You wanted to know what shear strain between [0001] and [11-20] brings the mean nearest-neighbour distance of VB2 (P6/mmm) to 1.885 Å, give or take 0.001 Å. I ran PBEsol calculations in the unnamed plane-wave code to find out. I should mention that I'm limited to 0, +2.25, +4.5 and +6.75 %, and runs at any other setting aren't possible.

To begin with I did a run at 0 % and got 1.907 Å.

The first run used a setting at one end of the range, and its result was too high. That leaves only the settings on one side, so I tried +2.25 % next, which gave 1.900 Å.

Drawing a straight line through the last two results gives about +7.1 % for the target. The closest setting I could use was +6.75 %, and there the result was 1.885 Å.

That falls within the tolerance, so no further runs were needed.